At which share of S replaced by Te does the lattice parameter a of ZnS (wurtzite) reach 3.78 Å, within 0.01 Å? Calculations with PBEsol in the unnamed code answer this. Sampling is restricted to 0, 5.56, 12.5 and 25 %, with nothing in between.

A first calculation at 12.5 % returns 3.84 Å.

Since the value is too high and a single run cannot tell the direction, 5.56 % is tried next, giving 3.81 Å.

Not yet far enough. At 0 %, further along, the value is 3.78 Å.

The target of 3.78 Å is met within the tolerance, and the search is complete after three runs.